The question is which of 13 crystals that contain arsenic has a transverse speed of sound of 4.2 km/s, within 0.1 km/s. The transverse speed of sound was calculated for one candidate at a time, with r2SCAN+D4 in the unnamed plane-wave code. For guidance, the table gives the known mean atomic mass of every candidate.

| candidate | structure | mean atomic mass (u) |
|---|---|---|
| GaIn3BiAs3 | Amm2 | 106 |
| AlAs | zinc blende | 51 |
| GaInAs2 | P-4m2 | 84 |
| InAs | zinc blende | 95 |
| Ga4AsP3 | Amm2 | 56 |
| CaMg2As2 | P-3m1 | 48 |
| BAs | zinc blende | 43 |
| GaIn3As4 | P-43m | 89 |
| AlIn3BiAs3 | Amm2 | 101 |
| GaAs | zinc blende | 72 |
| GaAlAs2 | R3m | 62 |
| Al4AsP3 | Amm2 | 34 |
| Ga3InAs4 | P-43m | 78 |

For crystals that contain arsenic, previous results indicate that the mean atomic mass and the transverse speed of sound tend to move in opposite directions: where the mean atomic mass is higher, the transverse speed of sound is mostly lower. This informs the order of candidates. The first candidate is GaAlAs2, with a calculated transverse speed of sound of 3.2 km/s. That is too low, so the next candidate should have a lower mean atomic mass: Al4AsP3, at 34 u. It gave 4.3 km/s. With this result, the crystal sought has been found, after two runs.